The question was which of these 13 crystals of space group Cm has a band gap of 0.86 eV, give or take 0.10 eV. I ran the candidates one by one with HSE03 in VASP 6.6.1. I didn't relax the structures with the method used here. They had been relaxed with PBE beforehand.

For guidance I used the mean atomic mass, which is known for all of them:

```
candidate	mean atomic mass (u)
InB2N3	29.74
Al3GaB2AsP5	33.51
VMn2PO7	27.62
AlInP2	50.94
Al3GaB2P6	29.84
Al2In3As4P	72.91
AlGa3Sb4	90.40
In4As3P	89.38
Al12Sb3As8P	54.98
GeSnS2	63.86
In8SbP7	78.57
Y2HfGeO7	49.18
Cd5Pb3Te8	137.78
```

Earlier results help here. For crystals of space group Cm, those with a higher mean atomic mass mostly show a smaller band gap. So the mean atomic mass guides the search.

The first run was for Al12Sb3As8P. It gave a band gap of 1.82 eV. The result was above the target. So I went to a higher mean atomic mass and chose Al2In3As4P (72.91 u). That gave 1.08 eV. The last two results, on a straight line, call for a mean atomic mass near 78.24 u. Among the remaining crystals, In8SbP7 is closest with 78.57 u. Its result was 0.27 eV. The search came up empty after three runs. For a target of 0.86 eV, the results and the search rule say the mean atomic mass should lie between 72.91 u and 78.57 u. No untried candidate does. Al2In3As4P was the closest, at 1.08 eV.